**The strain along a shortest lattice vector under uniaxial stress that gives MoS2 (single layer) a chosen band gap**

Runs with PBEsol in CP2K search for the strain along a shortest lattice vector under uniaxial stress that brings the band gap of MoS2 (single layer) to 1.54 eV, within 0.02 eV. Runs are possible only at -1.5, 0, +1.5 and +3 %.

A first calculation at +1.5 % returns 1.68 eV. That is too high. One run cannot show which way to go, so a second one follows at -1.5 %. It gives 1.91 eV.

A straight line through the last two runs reaches the target near +3.3 %. The nearest available setting is +3 %, which gives 1.53 eV. Close enough to 1.54 eV. The search stops after three runs.